The biaxial strain in the (0001) plane at which the volume per atom of TaSiC2 (P3m1) attains 12.431 Å³, within 0.030 Å³, was located by means of PBEsol calculations in VASP 6.6.1. Runs are available at -1.6, -0.8, 0, +0.8 and +1.6 % and at no other settings.

An initial calculation at 0 % returned 12.175 Å³.

The next setting, +0.8 %, was selected on physical grounds: the value so far was too low, and stretching a crystal usually gives it more volume. This run gave 12.300 Å³.

From a linear estimate through the last two runs, the target should be reached at roughly +1.64 %. At +1.6 %, the closest accessible setting, the value was 12.421 Å³.

With this value inside the tolerance, the search was concluded.